# Finding the share of Ge replaced by Si at which GeO2 (rutile) reaches a target entropy at 298 K

The aim is the share of Ge replaced by Si at which GeO2 (rutile) has an entropy at 298 K of 9.9 J/(K·mol of atoms), to within 0.3 J/(K·mol of atoms). Calculations use PET-OMAD-S in UPET. The choice is limited to 0, 25, 50, 75 and 100 %, since calculations are possible at these settings and at no others.

At 25 %, the first calculation gives 12.8 J/(K·mol of atoms).

Too high, but the direction is not yet clear from a single run. A second run at 75 % gives 9.8 J/(K·mol of atoms).

This is within the tolerance. The search is complete after two runs.

By interpolation between runs, the exact value 9.9 J/(K·mol of atoms) corresponds to about 73.3 %.